Searching crystals of three elements for a chosen exciton binding energy

The target is an exciton binding energy of 0.653 eV, with a tolerance of 0.040 eV. There are 13 crystals of three elements to choose from. We calculate them one at a time, with HSE06+BSE in VASP 6.6.1. Before these calculations, the structures were relaxed. The method used for that step was r2SCAN.

Here is a table of the refractive index at 589 nm with excitons for all candidates. The values come from earlier calculations.

| candidate | refractive index at 589 nm, with excitons |
|---|---|
| CaMgO2 (Pmmn) | 1.90 |
| RbZnF3 (cubic perovskite) | 1.55 |
| YNbO4 (C2/m) | 2.12 |
| Ca3CdF8 (Pm-3m) | 1.57 |
| NaNbO3 (R3c) | 2.30 |
| VInO4 (Cmcm) | 2.10 |
| ScNbO4 (P2/c) | 2.35 |
| HfGeO4 (I4_1/a) | 2.11 |
| Ba2Nb2O7 (C2/m) | 1.89 |
| ZrHf3O8 (I-42m) | 2.25 |
| LiAlO2 (I-42d) | 1.70 |
| ZrHfO4 (P-4m2) | 2.35 |
| AgBO2 (I-42d) | 2.10 |

For crystals of three elements, a higher refractive index at 589 nm with excitons mostly goes with a smaller exciton binding energy. Earlier results show this. It helps us pick the next candidate. Let us begin with VInO4. Its exciton binding energy is 1.076 eV. The target is lower than this. We move to a crystal with a higher refractive index at 589 nm with excitons. That is ScNbO4, at 2.35. The result is 0.647 eV. This is the crystal we were looking for. The search stops here.